**Target density of NiPdGe2 (Pmn2_1): determination of the biaxial strain in the (001) plane**

At which biaxial strain in the (001) plane does the density of NiPdGe2 (Pmn2_1) reach 8.422 g/cm³, within 0.010 g/cm³? Calculations with PBEsol in CP2K 2026.2 answer this. The accessible settings are limited to 0, +1.2, +2.4 and +3.6 %.

First run: 0 %, with 8.584 g/cm³.

The value so far is too high. Since stretching a crystal usually lowers its density, the next setting is +2.4 %, which gives 8.426 g/cm³. The result is within the tolerance, so the search stops here, after two runs.